**The longitudinal speed of sound as a search criterion across crystals of space group P4/nmm**

We search 11 crystals of space group P4/nmm for a longitudinal speed of sound of 5.828 km/s. The tolerance is 0.200 km/s. Candidates are calculated one after the other with PET-OMAD-S in UPET. Known values of mean nearest-neighbour distance from earlier calculations:

| candidate | mean nearest-neighbour distance (Å) |
|---|---|
| CsMgBi | 3.28 |
| NaBe2Ge2 | 2.45 |
| TaNbC2 | 2.20 |
| RuWN | 2.28 |
| VRuN | 2.01 |
| SrZnAsF | 2.51 |
| WMoO6 | 1.82 |
| TaMo | 2.74 |
| KMgBi | 3.20 |
| CaZnAsF | 2.44 |
| BaZnAsF | 2.59 |

Among crystals of space group P4/nmm, those with a larger mean nearest-neighbour distance mostly have a lower longitudinal speed of sound, according to earlier results. The search uses this trend.

1. For BaZnAsF, the first candidate, the longitudinal speed of sound is 3.893 km/s.
2. Since the value is too low, we try VRuN. Its mean nearest-neighbour distance of 2.01 Å is smaller. The result is 7.452 km/s.
3. Linear estimate: a mean nearest-neighbour distance of about 2.27 Å. Nearest remaining candidate: RuWN, at 2.28 Å. Result: 5.883 km/s.

This crystal matches the target of 5.828 km/s. No further candidates are needed.